This search concerns MgZn3O4 (P-4m2): which strain along [110] under uniaxial stress brings its maximum zone-centre phonon frequency without LO shift to 661.15 cm⁻¹, within 0.70 cm⁻¹? Each run is a calculation with rigid-ion Morse in LAMMPS 22 Jul 2025. Runs can be carried out at the following settings only: 0, +1.5, +3 and +4.5 %.

The first run, at +1.5 %, gives 670.44 cm⁻¹. Too high. With one run only, the direction is unclear, and a second run at +4.5 % is made. It yields 660.82 cm⁻¹. Since this is within the tolerance, the search is closed, having taken two runs in total.